### Finding the share of Ga replaced by Lu that gives AlGa3O6 (Cm) a target density

I wanted to find the share of Ga replaced by Lu at which the density of AlGa3O6 (Cm) reaches 7.7 g/cm³, within 0.1 g/cm³, using PBEsol calculations in VASP 6.6.1. I can only run calculations at the following settings: 0, 33.3, 66.7 and 100 %.

I started at 0 % and obtained 5.4 g/cm³.

Because the first result was too low at the extreme setting, only one side of the range is left to search. I took 66.7 % next and obtained 7.7 g/cm³. The result lies within the tolerance of the target, so no further runs are needed.